**Effective electron mass across crystals that contain potassium: looking for a match**

I want to find which of 12 crystals that contain potassium has an effective electron mass of 0.20 mₑ, within 0.04 mₑ. I calculate the effective electron mass for one candidate at a time with PBE in the unnamed plane-wave code. Earlier calculations give the following minimum direct gaps for the candidates:

```
candidate          minimum direct gap (eV)
K4GeCS6 (P-62m)                      1.928
K4ZnSbAs (R3m)                       0.805
KLaHf2O6 (C2/m)                      3.810
KScTi2O6 (Fm-3m)                     1.151
KTi2AlO6 (P4/mmm)                    1.258
KLa2TaO6 (P4mm)                      2.297
KBiO2 (R-3m)                         1.718
KSrCO3F (P-6m2)                      4.106
K4VSbO6 (P3)                         1.808
KLaSn2O6 (Fm-3m)                     1.123
K2TaAsO6 (Fm-3m)                     1.732
K2Au2GeSe4 (Fddd)                    1.306
```

Earlier results for crystals that contain potassium show that those with a larger minimum direct gap mostly have a larger effective electron mass. I use this to choose the next candidate.

I started with KTi2AlO6 and got 0.41 mₑ. To bring the value down I chose K4ZnSbAs, whose minimum direct gap of 0.805 eV is smaller. Its result is 0.23 mₑ. Good enough: this crystal meets the target, and it took two runs.